Which of 14 crystals that contain gallium has an estimated Vickers hardness of 16.9 GPa, within 0.5 GPa? Candidates are calculated one by one, using PET-OMat-S in UPET. The table below lists the bulk modulus of every candidate, as obtained in earlier calculations.

```
candidate             bulk modulus (GPa)
AlGa5N6 (Cm)                         172
Ga5BSb5As (Pmm2)                      52
Ga2InP3 (I-4m2)                       69
Al2Ga2SbAs3 (R3m)                     57
Ga2In4Sb3As3 (P-4m2)                  44
AlGa3InP5 (R3m)                       73
AlGa3In4As4P4 (P1)                    60
GaIn2AsP2 (Cc)                        58
AlGaIn3Sb5 (R3m)                      39
Al2GaB2N5 (R3m)                      223
AlGa5Sb6 (P31m)                       44
Al2GaIn2N5 (Imm2)                    151
Ga2InSbP2 (I-4m2)                     56
GaIn4As5 (Imm2)                       50
```

Among crystals that contain gallium, a higher bulk modulus has generally gone with a higher estimated Vickers hardness in earlier results, and the search is steered accordingly.

First candidate: Ga5BSb5As, giving an estimated Vickers hardness of 3.7 GPa. Next comes AlGa5N6, chosen for its higher bulk modulus of 172 GPa because the last result was too low, and it yields 17.3 GPa. This crystal meets the requirement, and no further candidates need checking.